Determination of the biaxial strain in the (0001) plane that sets the strain normal to the plane of Li2NbBiO6 (R-3)

Target: a strain normal to the plane of −0.843 % for Li2NbBiO6 (R-3), within 0.090 %. Parameter: biaxial strain in the (0001) plane. Method: PBE in Quantum ESPRESSO 7.5. Settings other than -1, -0.5, +0.5 and +1 % cannot be run.

Run 1 at −1 % gives 0.864 %. The current result is too high. Since a crystal that is stretched in a plane usually gets thinner across it, the next run uses +0.5 %, on the side this indicates. It gives −0.436 %. A straight line through the last two runs reaches the target at about +0.97 %. The nearest available setting is +1 %, which gives −0.886 %. This meets the target of −0.843 % within the tolerance, and the search stops here.